Tuning the density of Ge4TeSe2S (Pm) by biaxial strain in the (001) plane

For Ge4TeSe2S (Pm), the biaxial strain in the (001) plane is sought that gives a density of 5.043 g/cm³, with a tolerance of 0.010 g/cm³. All runs use rev-vdW-DF2 in VASP. Calculations can be carried out at the following settings only: -1, 0, +1 and +2 %.

First setting: 0 %. Result: 5.201 g/cm³. The current result is too high. It is known that stretching a crystal usually lowers its density, so the search moves to +1 %, where the value is 5.121 g/cm³.

Drawing a straight line through the two latest results puts the target near +2.0 %, so the next run is at +2 %. It gives 5.044 g/cm³. This meets the target of 5.043 g/cm³ within the tolerance, and the search stops here.